# Searching among crystals of the Cu3Au type for a target transverse speed of sound

Out of 10 crystals of the Cu3Au type, we wanted the one whose transverse speed of sound is 1.9 km/s, give or take 0.1 km/s. Each candidate was calculated in turn with PBE, using CP2K. The table below gives the mean atomic mass of each candidate, which was known in advance.

```
candidate	mean atomic mass (u)
PtMo3	120.73
TiAl3	32.20
Au3Pd	174.33
Ti3Hg	86.05
NbIr3	167.39
PdPt3	172.91
Rh3Ru	102.45
NbRh3	100.41
LaPd3	114.54
NbCo3	67.43
```

The choice is guided by earlier results for crystals of the Cu3Au type: in those, a higher mean atomic mass mostly came with a lower transverse speed of sound. The first candidate is Ti3Hg, and its transverse speed of sound comes out at 2.5 km/s. Too high, so the next choice is a crystal whose mean atomic mass is higher. That is LaPd3, at 114.54 u, and it comes out at 2.2 km/s. The value is too high. Going to a higher mean atomic mass leads to NbIr3 at 167.39 u, which gives 3.4 km/s. Against expectation, the result for NbIr3 is further from the target. The mean atomic mass is evidently not the whole story, so the search continues. We need a lower result, which points to a higher mean atomic mass. Au3Pd, with 174.33 u, gives 1.2 km/s. Too low, so the next choice is a crystal whose mean atomic mass is lower. That is PdPt3, at 172.91 u, and it comes out at 1.9 km/s. That is close enough to 1.9 km/s, so the search stops with this crystal.